Finding the biaxial strain in its plane at which MoO3 (single layer) reaches a target minimum direct gap

Which biaxial strain in its plane gives MoO3 (single layer) a minimum direct gap of 2.835 eV? We accept results within 0.030 eV. The calculations use Quantum ESPRESSO with PBEsol. The choice is limited to -2, -1, 0, +1 and +2 %. A run at a setting in between is not possible.

We begin with 0 % and obtain 2.562 eV. The result is too low, and one run cannot tell us which way to move. At +2 % we get 2.850 eV. The result lies within the tolerance of the target value. We stop.